Finding a suitable electron mean free path at 300 K among crystals of two elements

The task is to find which of 12 crystals of two elements has an electron mean free path at 300 K of 9 nm, within 1 nm. We shall calculate the electron mean free path at 300 K with r2SCAN in the unnamed code, taking one candidate after another. Before we begin, it helps to look at the Fermi velocity of each candidate, known from earlier calculations.

```
candidate          mean Fermi velocity (×10⁵ m/s)
Ti2C (R-3m)                                  2.99
AlAg (NiAs type)                             8.58
Nb3Ru (Fm-3m)                                5.35
WMo2 (I4/mmm)                                7.52
VSi2 (I4/mmm)                                5.41
SnAs (I4mm)                                 14.00
NbW (CsCl type)                              7.95
AgRu3 (I4/mmm)                               3.82
Cu2Ir (CdI2 type)                            4.31
CuAu2 (I4/mmm)                              11.05
TiAl3 (I4/mmm)                               4.97
PdPt3 (I4/mmm)                               3.23
```

We can use earlier results for crystals of two elements here: those with a higher Fermi velocity mostly have a longer electron mean free path at 300 K, so this guides the choice. We start with Nb3Ru, whose electron mean free path at 300 K comes out as 11 nm. Since the value is too high, we look for a lower Fermi velocity. Cu2Ir has 4.31 ×10⁵ m/s, and its result is 10 nm. That falls within the tolerance, so the search among the crystals is complete.